For Ca2HN (P-3m1), we searched for the thickness of a film with (10-10) faces yielding a minimum direct gap of 2.0 eV within 0.1 eV, with each run calculated at the PBEsol level in GPAW. Runs can be carried out only at 6, 9, 12 and 15 Å, with no intermediate settings.

Starting at 9 Å, we obtain 1.3 eV. The result lies below the target. Because the direction of change is not yet known, a second run at 6 Å was performed, which gives 2.0 eV. This value is within the tolerance, so the search ends after two runs.